The aim here is to find the strain along [001] under uniaxial stress at which the volume per atom of In3Ru (P4_2/mnm) reaches 21.876 Å³, within 0.020 Å³. Calculations with PET-OMAD-S in UPET 0.3.1 provide the answer. Because runs can only be performed at -3, -1.5, 0, +1.5 and +3 %, the question comes down to choosing among these settings.

To begin with, a run at +1.5 % gives 22.131 Å³.

So far the result is too high. Physics offers a guide here: stretching a crystal usually gives it more volume. Following that hint, the next run uses 0 % and yields 22.008 Å³.

A linear estimate from the last two runs points to roughly -1.6 %, so the next run uses the nearest available setting, -1.5 %, and yields 21.884 Å³.

The result sits close enough to the target to count as a hit, and the search finishes after three runs.